The question here is which pressure brings the density of NaTaN2 (R-3m) to 8.577 g/cm³ within 0.030 g/cm³, and we address it with SCAN in VASP 6.6.1. Runs were possible at 0, 2.5, 5, 7.5 and 10 GPa and at no other settings, which limits the question to these points.

At 0 GPa, the initial run gives 8.186 g/cm³.

The value so far was too low. Because pressure raises the density, the next run used 5 GPa, which gave 8.456 g/cm³.

From the last two runs, a linear estimate puts the target at roughly 7.2 GPa. At 7.5 GPa, the closest setting available, the result is 8.567 g/cm³.

This lies within the tolerance, so the search ends here.